Using PBE in CP2K, I searched for the strain along [100] under uniaxial stress at which the calculated volume per atom of HfTi3Si2Ge2 (Pm) equals 16.247 Å³ to within 0.020 Å³. Calculations can be carried out only at the following settings: -2, -1, 0, +1 and +2 %.

The first run, at +2 %, gave 16.350 Å³. Given that stretching a crystal usually gives it more volume, and that the value so far was too high, the appropriate next setting was 0 %. At this setting I found 16.172 Å³. From a linear estimate through the last two points, the target should lie at roughly +0.8 %. I chose +1 % as the nearest available setting, which gave 16.260 Å³. This lies within the tolerance around the target of 16.247 Å³, so I ended the search after three runs.

The table below lists all the runs described above in the order in which I carried them out.

```
strain (%),volume per atom (Å³)
2,16.350
0,16.172
1,16.260
```